The task is to set the pressure so that the minimum optical phonon frequency of Ti (hcp) is 122.6 cm⁻¹, give or take 0.4 cm⁻¹. We use PBEsol calculations in VASP. The runs are limited to 0, 3, 6, 9 and 12 GPa.

We begin with a run at 0 GPa. It gives 126.5 cm⁻¹. The search started at one end of the range, and the result was too high. That leaves only the settings on one side. I chose 6 GPa for the next run. The result was 122.7 cm⁻¹. This is within the tolerance, and the search is finished.